Which biaxial strain in the (001) plane gives LaB3O6 (C2/c) the density we want?

The task is to find the biaxial strain in the (001) plane at which LaB3O6 (C2/c) has a density of 4.31 g/cm³, within 0.01 g/cm³, using PBEsol calculations in VASP 6.6.1. The calculations can only be run at a fixed set of settings: -1.2, 0, +1.2 and +2.4 %.

To begin with, a calculation at +2.4 % yields 4.16 g/cm³.
The result so far is too low, and physics points the way: stretching a crystal usually lowers its density. Moving accordingly to +1.2 % gives 4.21 g/cm³.
By a linear estimate from the last two runs, the target lies near -1.2 %. The run at -1.2 %, the nearest setting available, gives 4.31 g/cm³.
Close enough: the search is complete.